This memo records a search for the biaxial strain in the (001) plane at which RbCu4Te3 (P4/mmm) reaches a volume per atom of 24.20 Å³, give or take 0.03 Å³. All runs use r2SCAN in VASP 6.6.1. My runs are limited to 0, +1.5, +3 and +4.5 %.

At 0 % the result is 24.00 Å³.
It is known that stretching a crystal usually gives it more volume. The value I have is too low, so I stepped to +1.5 % on the appropriate side and obtained 24.20 Å³.
That meets the target within tolerance. I ended the search after two runs.